Search among crystals of space group P6_3/mmc for a target elastic constant C11

This search looked among 8 crystals of space group P6_3/mmc for one with an elastic constant C11 of 106 GPa, within 5 GPa. Candidates were calculated one after another using LDA in CP2K 2026.2.

The table below lists the volume per atom of the candidates, taken from earlier calculations.

```
candidate	volume per atom (Å³)
Si	19.56
MoS2	16.93
GaSe	23.70
MoTe2	24.78
MoSe2	19.68
InTe	34.50
GaTe	29.35
InSe	28.45
```

Candidates were chosen using a trend seen in earlier results for crystals of space group P6_3/mmc, where a larger volume per atom mostly came with a lower elastic constant C11. InSe was taken as the first candidate. Its elastic constant C11 was 71 GPa. To raise the value, a smaller volume per atom was needed. GaSe, with a volume per atom of 23.70 Å³, came next and gave 103 GPa. The search ended here, since this crystal was the one being looked for.